# Finding the strain along [100] under uniaxial stress that gives SiO2 (P4_12_12) the effective hole mass we want

The question here is at which strain along [100] under uniaxial stress the effective hole mass of SiO2 (P4_12_12) reaches 1.71 mₑ, within 0.01 mₑ. We'll answer it with PBE calculations in GPAW. For the structures, we started from ones relaxed with PBEsol. We can only run it at -1.2, 0, +1.2 and +2.4 %, so those are the settings to pick from.

We start at 0 % and get 1.76 mₑ.

The value is above the target, but one run doesn't tell us which way to move. At +2.4 % we get 1.66 mₑ.

The linear estimate from the last two runs puts the target at about +1.2 %. At +1.2 %, the nearest option, we get 1.71 mₑ.

This is close enough to 1.71 mₑ, within the tolerance, so the search is done after three runs.

For reference, this is the full list of runs, kept in the order we ran them.

```
strain (%)  hole mass (mₑ)
0                     1.76
2.4                   1.66
1.2                   1.71
```